Our candidates are 10 crystals that contain tin. The goal is a minimum direct gap of 0.932 eV, within 0.080 eV. Each calculation uses WC in SIESTA 5.4.2 and covers one crystal. We did not relax the structures with the same method. That step was done with PBE.

Each candidate comes with a known mean atomic mass, listed here:

\begin{tabular}{lrr}
\hline
candidate & structure & mean atomic mass (u) \\
\hline
CaSnO3 & cubic perovskite & 41.4 \\
K2SnBr6 & P4/mnc & 75.1 \\
SiGeSnO6 & P2 & 35.0 \\
Ba2ZrSnO6 & P4/mmm & 58.1 \\
Si2GeSn3N8 & C2 & 42.6 \\
SnPb4Se5 & I4/mmm & 134.2 \\
Si2Sn & Imm2 & 58.3 \\
SnO2 & P4\_2/nmc & 50.2 \\
SiGeSn2O8 & Imm2 & 38.8 \\
Ca2ZrSnO6 & Pmm2 & 38.6 \\
\hline
\end{tabular}

To choose, we use what earlier results show for crystals that contain tin. Those with a higher mean atomic mass mostly have a smaller minimum direct gap.

1. We begin with SiGeSn2O8 and get 1.098 eV.
2. That is too high. So next we pick a crystal with a higher mean atomic mass: Si2GeSn3N8, at 42.6 u. It gives 0.951 eV.

The search is over after two runs: this crystal is the one we were looking for.